For Co2NiPt (P4/mmm), the biaxial strain in the (001) plane is sought at which the density equals 13.36 g/cm³ to within 0.01 g/cm³. The runs are done with EAM in LAMMPS. Runs are available only at -2.4, -1.6, -0.8 and 0 %.

The run at 0 % comes first and gives 13.17 g/cm³. It is known that stretching a crystal usually lowers its density. The value so far being too low, -0.8 % was chosen next and gave 13.22 g/cm³. By a straight line through the two latest values, the target lies at about -3.04 %. At -2.4 %, the nearest setting, the result is 13.36 g/cm³. This is within the tolerance. The search ends after three runs.